Which biaxial strain in the (0001) plane gives Zr3Si3N8 (R3) a mean nearest-neighbour distance of 1.823 Å, within 0.001 Å? This is determined with PET-OMat-S in UPET 0.3.1. Runs are possible only at the following settings: -2.4, -1.2, 0, +1.2 and +2.4 %.

The search starts at 0 %, with a result of 1.813 Å. The current value is too low. It is known that stretching a crystal usually moves its atoms apart. The next setting is therefore +2.4 %, giving 1.823 Å. That is close enough to the target, so the search stops here.